Among 14 crystals that contain cobalt, we look for a formation energy of −0.2532 eV/atom, within 0.0300 eV/atom. Calculations with r2SCAN in VASP test the candidates one after another.

Below is the mean nearest-neighbour distance of each candidate, taken from earlier calculations.

```json
[
  {"candidate": "CoNi3 (Cu3Au type)", "mean nearest-neighbour distance (Å)": 2.464},
  {"candidate": "FeCo3 (Cu3Au type)", "mean nearest-neighbour distance (Å)": 2.500},
  {"candidate": "Ti2TaCo3 (Cm)", "mean nearest-neighbour distance (Å)": 2.456},
  {"candidate": "Al3Co4Si (R3)", "mean nearest-neighbour distance (Å)": 2.314},
  {"candidate": "CoNiSi2 (P2_1)", "mean nearest-neighbour distance (Å)": 2.312},
  {"candidate": "Al9CoNi5 (R3)", "mean nearest-neighbour distance (Å)": 2.413},
  {"candidate": "FeCoRuGe (F-43m)", "mean nearest-neighbour distance (Å)": 2.535},
  {"candidate": "MgCoO2 (R-3m)", "mean nearest-neighbour distance (Å)": 2.097},
  {"candidate": "CoRhAs (P-62m)", "mean nearest-neighbour distance (Å)": 2.415},
  {"candidate": "Co3Pt (Cu3Au type)", "mean nearest-neighbour distance (Å)": 2.584},
  {"candidate": "CoIrAsP (Pmm2)", "mean nearest-neighbour distance (Å)": 2.365},
  {"candidate": "ZrHfCo2Ni2Si4 (C2/m)", "mean nearest-neighbour distance (Å)": 2.358},
  {"candidate": "Ta3CoPd2Ge3 (Amm2)", "mean nearest-neighbour distance (Å)": 2.482},
  {"candidate": "LuInCo2 (Pmma)", "mean nearest-neighbour distance (Å)": 2.569}
]
```

For crystals that contain cobalt, earlier results help. When the mean nearest-neighbour distance is larger, the formation energy is mostly higher as well. The choice follows this trend.

For Al3Co4Si, the first candidate, the calculation gives −0.4153 eV/atom.

The value is below the target. Next is CoIrAsP, with a larger mean nearest-neighbour distance of 2.365 Å. It gives −0.2363 eV/atom.

This is within the tolerance. It is the crystal we were looking for.